At which share of Hf replaced by Zr does the volume per atom of Y2Hf2O7 (Fd-3m) come to 13.32 Å³, within 0.02 Å³? The question is addressed by calculations with SevenNet-l3i5, carried out in SevenNet. Calculations are available only at 0, 25, 50, 75 and 100 %, so the question can be answered only for these settings.

A first calculation is made at 50 % and gives 13.40 Å³.

Too high a value after one run leaves the direction open, so 100 % is tried next and gives 13.56 Å³.

A linear estimate based on the last two results gives about 25 %. At 25 %, the nearest available setting, the value is 13.33 Å³.

In total three runs were needed, as this result falls within the tolerance.